The question is at which strain along [001] under uniaxial stress the density of ZnSnO3 (C2/m) reaches 6.369 g/cm³, within 0.006 g/cm³. We answer it with rigid-ion Morse calculations in LAMMPS. We can only run the calculation at a fixed set of settings, namely -3, -1.5, 0, +1.5 and +3 %.

At 0 %, the first calculation comes out at 6.358 g/cm³.

The value so far is too low. We know that stretching a crystal usually lowers its density, so the next setting should lie on the side that corrects this. That points to -1.5 %, which gives 6.388 g/cm³.

Between -1.5 % and 0 % there is no other setting to try, and the target of 6.369 g/cm³ lies between their results. Neither is within the tolerance. The best we have is 0 %, with 6.358 g/cm³. A straight-line interpolation suggests the target would sit near -0.6 %.